### Dependence of the volume per atom of SrCuTeF (P4/nmm) on strain along [100] under uniaxial stress

At which strain along [100] under uniaxial stress does the volume per atom of SrCuTeF (P4/nmm) equal 20.81 Å³, within 0.01 Å³? The question is answered by rev-vdW-DF2 calculations in CP2K. Results may be obtained at -2.4, -1.2, 0 and +2.4 %, but not at intermediate or other settings.

The initial run is made at 0 % and gives 20.88 Å³. At this stage the result was too high. It is known that stretching a crystal usually gives it more volume. Accordingly, the search moved to -1.2 %, where the calculated value was 20.81 Å³. This satisfies the tolerance. In total the search comprised two runs.